At which biaxial strain in the (0001) plane does the maximum atomic spin moment of In2CuSnO6 (P-6m2) reach 0.653 μB within 0.005 μB? Determined by calculations with PBE in VASP. The available settings are limited to -1.6, -0.8, 0, +0.8 and +1.6 %.

Run 1 at 0 %: 0.599 μB. The value is too low, and the direction is not yet known. A second run at -0.8 % gives 0.639 μB. Still short of the target after a step the right way. At -1.6 %, further on, the result is 0.653 μB. The search is complete after three runs, as this result lies within tolerance.